Log: mean nearest-neighbour distance of ZnCdO2 (P4/mmm) as a function of thickness of a film with (110) faces

I am searching for the thickness of a film with (110) faces that brings the mean nearest-neighbour distance of ZnCdO2 (P4/mmm) to 2.163 Å, within 0.002 Å. Each run is a PBE calculation in the unnamed plane-wave code. My runs have to be done at one of 4.6, 6.9, 9.2 and 11.5 Å.

The first run, at 6.9 Å, gives 2.189 Å.

The value is above the target. To find out which way to move, I ran 9.2 Å, which gives 2.191 Å.

Wrong direction. Next is 4.6 Å, on the other side, which gives 2.163 Å.

Close enough to 2.163 Å. Search done.